This study seeks the shear strain between [1-100] and [0001] that brings the minimum direct gap of Li8PbO6 (R-3) to 2.699 eV, within 0.007 eV, by means of PBE+D3 calculations with CP2K. Structural relaxation preceded the present calculations and was carried out with PBEsol. The set of settings at which runs were possible comprises 0, +2.25, +4.5 and +6.75 % and no others.

An initial calculation at 0 % yields 2.730 eV. A result that is too high at the outermost setting leaves only one direction open. The subsequent run therefore used +4.5 %, for which the value was 2.649 eV. The straight line through the preceding two runs meets the target at roughly +1.7 %. At the nearest available setting, +2.25 %, the result is 2.698 eV. This value lies within the tolerance, and the search therefore ends after three runs.